A target surface energy among films that contain phosphorus

The task is to identify which of 10 films that contain phosphorus reaches a surface energy of 3.39 J/m² within 0.01 J/m². Calculations with PET-MAD-S 1.6+D3(BJ) in UPET treat one candidate at a time. The table below lists the mean nearest-neighbour distance of every candidate, taken from earlier calculations.

```
candidate,crystal structure,film,mean nearest-neighbour distance (Å)
AlGa4P5(11-20),R3m,7.7 Å,2.33
Al5As3P2(100),I-4m2,4.0 Å,2.34
AlInP2(11-20),R3m,8.1 Å,2.38
Al2In2As3P(010),Cm,8.2 Å,2.44
ZnSnAsP(010),Cc,8.1 Å,2.41
Al2BAsP2(100),I-4m2,7.3 Å,2.18
Al2InBP4(11-20),P3m1,5.6 Å,2.21
B6P(0001),R-3m,7.9 Å,1.72
AlGa2SbP2(11-20),P3m1,6.1 Å,2.39
Cd2PCl(11-20),P3m1,4.3 Å,2.46
```

Within films that contain phosphorus, earlier results link a larger mean nearest-neighbour distance to a smaller value of surface energy in most cases. The candidates are chosen accordingly.

1. The first candidate is Al2In2As3P(010), with a surface energy of 0.84 J/m².
2. The result lies below the target. The search therefore moves to B6P(0001), whose mean nearest-neighbour distance is smaller at 1.72 Å, and obtains 3.39 J/m².

With this result the search for a crystal matching 3.39 J/m² is complete.